The bulk modulus of crystals of space group P6_3mc: a search for a target value

We search among 12 crystals of space group P6_3mc for one whose bulk modulus equals 169.7 GPa to within 6.0 GPa. Each candidate is calculated in turn, using PBEsol in VASP 6.6.1. The volume per atom of every candidate is already known from earlier calculations, as the following table shows.

| candidate | volume per atom (Å³) |
|---|---|
| CsSnAs | 34.935 |
| CdHgS2 | 25.167 |
| CdS | 24.812 |
| WSiC2 | 11.554 |
| KSnAs | 30.953 |
| SnC | 15.931 |
| CaGe2 | 22.985 |
| ZrSiC2 | 13.195 |
| CaAlSbO | 21.253 |
| HgS | 25.535 |
| SiSnC2 | 13.045 |
| Ga4SbAs3 | 24.083 |

The choice of candidates is guided by what earlier results show for crystals of space group P6_3mc, namely that those with a larger volume per atom mostly have a lower bulk modulus.

1. Taking CsSnAs first, we obtain 26.7 GPa.
2. Being below the target, the result points toward a smaller volume per atom, so we calculate CaAlSbO (21.253 Å³) and find 56.6 GPa.
3. That result is too low, so a crystal with a smaller volume per atom comes next: WSiC2, whose volume per atom is 11.554 Å³. It gives 232.4 GPa.
4. The linear estimate based on the two most recent results is a volume per atom of about 15.013 Å³. SnC comes closest among the remaining crystals, at 15.931 Å³, and gives 135.1 GPa.
5. From the last two points, a straight line reaches the target at a volume per atom of about 14.375 Å³. We therefore calculate ZrSiC2, whose volume per atom of 13.195 Å³ is closest, and obtain 165.9 GPa.

This crystal is therefore the one the search was looking for.